This section determines the pressure that brings the volume per atom of TiCu (P4/nmm) to 14.47 Å³ within 0.03 Å³. The calculations use PBE in GPAW. Our calculations admit no settings other than 0, 1.5, 3 and 6 GPa.

We begin at 6 GPa and obtain 13.89 Å³. The value so far is too low. Since pressure lowers the volume per atom, the next run moves to 3 GPa, which gives 14.17 Å³. A straight line through the two latest runs meets the target near −0.2 GPa. The closest setting on offer is 0 GPa. It returns 14.48 Å³. This lies within the tolerance, and the search ends after three runs.